The target is a minimum direct gap of 1.807 eV for CuI (zinc blende), with a tolerance of 0.006 eV. The setting varied is the pressure. Each run uses r2SCAN+D3(BJ) in VASP. Calculations could be carried out at 0, 0.5, 1 and 2 GPa and at no other settings.

A first calculation at 0 GPa returns 1.746 eV. Since the first setting lies at one end of the range, a result that is too low leaves only one side open. The search moves to 0.5 GPa. This run gives 1.778 eV.

A linear estimate from the last two points puts the target near 0.95 GPa. We run at 1 GPa, the closest setting available. The result is 1.810 eV. This is close enough to the target value of 1.807 eV. The search therefore ends.